We require the biaxial strain in the (0001) plane that brings the density of BeSe (wurtzite) to 4.18 g/cm³ (tolerance 0.02 g/cm³). Runs were made with MACE 0.3.16 at the MACE-MPA-0 level. The settings that can be calculated are -3, -1.5, 0, +1.5 and +3 %. Values in between cannot be run.

The initial run was made at -3 % and gave 4.27 g/cm³. The result stands too high, and stretching a crystal usually lowers its density. On that basis 0 % is chosen next and gives 4.08 g/cm³. The last two runs, joined by a straight line, point to about -1.6 %. The run at -1.5 %, the nearest available, gives 4.17 g/cm³. This is within tolerance of the target, so the search ends after three runs.